Our task is to find the share of Sc replaced by Al at which YSc4N5 (Immm) has a maximum zone-centre vibration frequency of 708.74 cm⁻¹, within 6.00 cm⁻¹. Calculations with PET-MAD-S 1.6, run in UPET 0.3.1, will answer it. We can carry out runs at 25, 50, 75 and 100 % and at no other settings.

The first run, at 100 %, gives 820.33 cm⁻¹. Starting at an end of the range gave a value that was too high. That leaves a single direction to search in, and the next choice is 75 %. It yields 786.26 cm⁻¹.

Drawing a straight line through the last two results, we expect the target at roughly 18 %. We run at 25 %, the closest available setting, and obtain 706.35 cm⁻¹. That is close enough to the target of 708.74 cm⁻¹, so we stop.

The table below lists all runs described above, in the order in which they were carried out.

```
share replaced (%),max. vibration at Γ (cm⁻¹)
100,820.33
75,786.26
25,706.35
```